Control of the minimum direct gap of AlGaIn2O6 (R3) by way of the strain along [0001] under uniaxial stress

This search looks for the strain along [0001] under uniaxial stress at which the minimum direct gap of AlGaIn2O6 (R3) equals 2.27 eV, with a tolerance of 0.01 eV. The calculations are done with optB88-vdW in SIESTA. Relaxation of the structures was done separately, with PBEsol, before the present calculations. Runs can be performed at -1, 0, +1 and +2 % and at no other settings.

At +2 %, the starting point, the result is 2.21 eV. A value too low at the extreme setting leaves settings on one side only. Of these, 0 % comes next. Its result is 2.27 eV. With 2.27 eV at 0 %, the requirement is satisfied. In total, two runs were made.